The band gap of Li2TaNbO6 (R3) should come to 3.59 eV, within 0.01 eV. The question is which biaxial strain in the (0001) plane achieves this, and PBE calculations in CP2K 2026.2 settle it. The crystal structures were relaxed beforehand with PBEsol. Runs were possible at a fixed set of values, namely -2, -1, 0, +1 and +2 %.

At 0 %, the first calculation yields 3.54 eV. The result lies below the target. A second run, at +2 %, is needed to find the direction. It yields 3.47 eV. The last two runs define a straight line. It hits the target at roughly −1.4 %. At −1 %, the nearest setting, the value is 3.56 eV. By a linear estimate, the target lies near −2.0 %. The next run uses the closest setting, −2 %. It returns 3.59 eV. That counts as a match for 3.59 eV. The search stops after four runs.